**Finding the biaxial strain in the (001) plane at which MgZnAl4O8 (F-43m) attains a chosen volume per atom**

This section concerns the biaxial strain in the (001) plane needed for the volume per atom of MgZnAl4O8 (F-43m) to reach 9.69 Å³, within a tolerance of 0.01 Å³. I ran PBEsol calculations in VASP at successive settings. Calculations can be carried out only at the following settings: 0, +1.2, +2.4 and +3.6 %.

The initial calculation at 0 % resulted in 9.50 Å³. The value obtained so far was too low. Since stretching a crystal usually gives it more volume, I chose +1.2 % as the next setting, which gave 9.59 Å³. A linear estimate from the last two runs places the target near +2.5 %. I therefore ran at +2.4 %, the closest setting available, and obtained 9.69 Å³. With this value inside the tolerance, I stopped the search after three runs in total.